**Biaxial strain in the (010) plane as a control on the mean nearest-neighbour distance of ZnSiN2 (Pna2_1)**

Calculations with PBEsol in VASP 6.6.1 are used to determine the biaxial strain in the (010) plane at which ZnSiN2 (Pna2_1) has a mean nearest-neighbour distance of 1.8262 Å, to within 0.0006 Å. It should be kept in mind that the calculations were restricted to 0, +0.8, +1.6 and +2.4 %.

A first calculation at 0 % gives a value of 1.8147 Å. The current value is too low, and the physics offers a clear guide here: stretching a crystal usually moves its atoms apart. Following this, the search turns to +0.8 %, where the value is 1.8189 Å. A linear estimate from the last two results places the target near +2.19 %. We therefore run at +2.4 %, the closest available setting, and obtain 1.8263 Å. That result is close enough to the target, so no further runs are needed. In total the search took three runs.

For reference, all of these runs are collected in the following table in the order they were made.

```
strain (%)  mean nearest-neighbour distance (Å)
0                                        1.8147
0.8                                      1.8189
2.4                                      1.8263
```